## Hf2Nb (P-3m1): choice of pressure for a target density

Question: which pressure brings the density of Hf2Nb (P-3m1) to 11.892 g/cm³, within 0.020 g/cm³? Method: PBE in VASP. Only 0, 1, 2 and 4 GPa can be used as settings.

The search starts at 0 GPa. The result there is 11.706 g/cm³. A value that is too low calls for a change of setting. It is known that pressure raises the density. This points to 2 GPa. With 2 GPa, the value is 11.899 g/cm³. The result meets the target within the tolerance. No further runs are needed. Interpolation between the runs puts an exact value of 11.892 g/cm³ at about 1.93 GPa.